Search over the biaxial strain in the (010) plane for Si3Ge3N8 (C2), target minimum direct gap 4.5 eV, tolerance 0.1 eV. Method HSE06@PBE, program GPAW. Geometries come from an earlier relaxation with PBE. Settings that can be run are limited to -1.2, 0, +1.2 and +2.4 %.

Run 1, at 0 %, gives 4.3 eV. Too low. One run does not show which way to go, so a second run at +2.4 %: 4.0 eV. A straight line through the last two runs reaches the target at about -1.6 %. Nearest available setting -1.2 %: 4.5 eV. That meets the target 4.5 eV within tolerance. Search stopped after three runs.